Volume per atom of TaVNi6 (Pmm2) as a function of biaxial strain in the (010) plane

Calculations with PBEsol in VASP 6.6.1 are used to find the biaxial strain in the (010) plane at which TaVNi6 (Pmm2) has a volume per atom of 11.72 Å³, within 0.03 Å³. Runs are possible only at the following settings: 0, +1.2, +2.4 and +3.6 %.

The first run, at 0 %, gives 11.36 Å³.

Because stretching a crystal usually gives it more volume, and the value so far is too low, the search was moved to +2.4 %. A value of 11.72 Å³ was found.

This lies within the tolerance of the target, and the search is stopped here.